# Finding a crystal with a given band gap among crystals of space group P3m1

Task: among 11 crystals of space group P3m1, find one with a band gap of 0.282 eV, within 0.050 eV. Each candidate is calculated in turn with rSCAN in VASP.

Each candidate has a known formation energy from earlier calculations. See the table.

```
candidate	formation energy (eV/atom)
TaSn2B	0.5080
Ga2InAs3	-0.4072
LaInO3	-2.6601
TaSi2B	0.0962
In3SbAs2	-0.3125
Cd3SeS2	-0.7687
Ga3AsN4	-0.1803
NbRuCN	-0.1426
LaBiTe2F2	-2.0124
TaGe2B	0.2827
AlInSbAs	-0.3456
```

Earlier results for crystals of space group P3m1 show that a higher formation energy mostly goes with a smaller band gap. We use this to choose. NbRuCN is calculated first. Its band gap is 0.000 eV. The result is below the target. We pick a crystal with a lower formation energy. This is Ga2InAs3, at -0.4072 eV/atom. It gives 0.237 eV. So this is the crystal we wanted. It meets 0.282 eV.